For Fe4Si3Ge (R3), we search for the biaxial strain in the (0001) plane that gives a mean nearest-neighbour distance of 2.293 Å within 0.002 Å. The runs use PBEsol in VASP. Calculations are available only at -2, -1, 0, +1 and +2 %.

The search begins at 0 %, with a result of 2.283 Å.

The value so far is too low. Since stretching a crystal usually moves its atoms apart, the next run uses +1 %. It gives 2.290 Å.

Still short of the target. A run further on, at +2 %, yields 2.294 Å.

This is within the tolerance of the target, so the search stops.